At which biaxial strain in the (001) plane does the density of Pt (fcc) reach 21.323 g/cm³, within 0.020 g/cm³? I answer this with r2SCAN calculations in the unnamed code. The settings I can compute are limited to -1.2, 0, +1.2 and +2.4 %.

I start at 0 % and obtain 21.177 g/cm³. So far the result is too low. Because stretching a crystal usually lowers its density, the next run used -1.2 %. It gives 21.336 g/cm³. This result lies within the tolerance of the target, and I stop after two runs.